The task is to find, among 13 crystals that contain nitrogen, one with a Young's modulus of 101 GPa ± 7 GPa. The candidates are calculated one after another with SevenNet-0 in SevenNet. The table below gives the volume per atom of every candidate, taken from earlier calculations.

| candidate | structure | volume per atom (Å³) |
|---|---|---|
| HfMoCN | I-4m2 | 11.3 |
| Al4GaN5 | C2/m | 8.5 |
| Hf5NbN6 | C2/m | 11.6 |
| TaNb5C3N3 | P-62m | 11.2 |
| Al6P5N | C222 | 18.6 |
| ZrTiN2 | P4/mmm | 11.1 |
| ZrN | rock salt | 12.3 |
| TiTa2Nb2MoN6 | P-6 | 11.5 |
| ScGa2InN4 | P-42m | 13.5 |
| ZrTiNbN3 | Imm2 | 11.0 |
| Hf2TeN2 | P-3m1 | 16.4 |
| YSc6GaN8 | P-1 | 11.8 |
| Hf4CN2 | I4/mmm | 13.7 |

For crystals that contain nitrogen, earlier results suggest that a larger volume per atom usually comes with a lower Young's modulus, so the choice follows that trend. The search begins with Al4GaN5, and the result is 389 GPa. This is too high, so a crystal with a larger volume per atom is taken next: Hf2TeN2, with 16.4 Å³. It gives 136 GPa. The last two points, taken on a straight line, give about 17.5 Å³ as the volume per atom for the target. The nearest remaining crystal is Al6P5N, at 18.6 Å³, and it yields 96 GPa. This matches the target of 101 GPa within the tolerance. The crystal sought has been found.